Using PBEsol in Quantum ESPRESSO 7.5, the biaxial strain in the (11-20) plane is varied until the in-plane stress of TiCrC2 (R-3m) lies within 1.00 GPa of −11.55 GPa. Runs are possible at -1.6, -0.8, +0.8 and +1.6 % only, so the answer has to be one of these settings.

The search begins at −0.8 %, with a result of −5.37 GPa.

With the value too high, the choice of the next setting follows from the fact that more stretching needs more tensile stress. It is −1.6 %, with a result of −11.00 GPa.

With this value inside the tolerance, the search stops after two runs.